To find the strain along the line at right angles to a shortest lattice vector under uniaxial stress at which BiSbTe3 (single layer) has an ionisation energy of 5.054 eV within 0.004 eV, runs at several settings are calculated with PBE+D4 in VASP 6.6.1. Calculations are available only at -1.5, -0.75, 0, +0.75 and +1.5 %.

Starting at 0 %, the result is 5.110 eV.

The value is too high, and a single run does not tell which direction to take, so a second run follows at -0.75 %, giving 5.083 eV.

By a linear estimate from the last two runs, the target lies at about -1.56 %. The closest setting that can be used is -1.5 %, and it gives 5.053 eV.

The result is within the tolerance, and with that the search is complete after three runs.